The shear strain between [1-100] and [11-20] is varied until the Fermi velocity of MoN (NiAs type) lies within 0.020 ×10⁵ m/s of 6.795 ×10⁵ m/s. The Fermi velocity is obtained with LDA in Elk 10.4.9. Structure relaxation had been done separately with PBEsol. Only the settings 0, +2.25, +4.5 and +6.75 % are available for calculation.

The first run, at 0 %, gives 7.098 ×10⁵ m/s.

At the starting setting, which lies at one end of the range, the value came out too high. All remaining candidates lie on one side of this setting. Of these, +4.5 % was run next. Its result is 6.945 ×10⁵ m/s.

The direction was right, but the step was short. At +6.75 %, further on, the result is 6.788 ×10⁵ m/s.

The deviation from 6.795 ×10⁵ m/s is within the tolerance. In total, the search took three runs.

Interpolation between the runs puts exactly 6.795 ×10⁵ m/s at about +6.65 %.